Finding the strain along [100] under uniaxial stress that gives SrHfO3 (Imma) a chosen density

This section searches for the strain along [100] under uniaxial stress that gives SrHfO3 (Imma) a density of 7.727 g/cm³, within 0.004 g/cm³, using AM05 in SIESTA 5.4.2. The available settings are -1, -0.5, 0, +0.5 and +1 %. Calculations at any other setting cannot be requested.

At 0 %, the first calculation gives 7.686 g/cm³. The current value is too low. Since stretching a crystal usually lowers its density, the next setting has to lie on the side that corrects this, which is -1 %. It gives 7.728 g/cm³.

This meets the target within the tolerance, and the search is complete after two runs. Exactly 7.727 g/cm³ would correspond to about -0.976 %, interpolated between the runs.